Problem: find the strain along [0001] under uniaxial stress at which the band gap of Zn3Cd2Se2S3 (R3m) reaches 2.495 eV within 0.020 eV. The band gap is calculated with mBJ in VASP 6.6.1. All calculations use structures previously relaxed with r2SCAN. Only the settings -3, -1.5, 0, +1.5 and +3 % can be computed.

Run 1: at 0 %, result 2.716 eV.

Result above target, direction unknown. Second run at +3 %: 2.508 eV.

With this result the target of 2.495 eV is reached within the tolerance, and the search stops.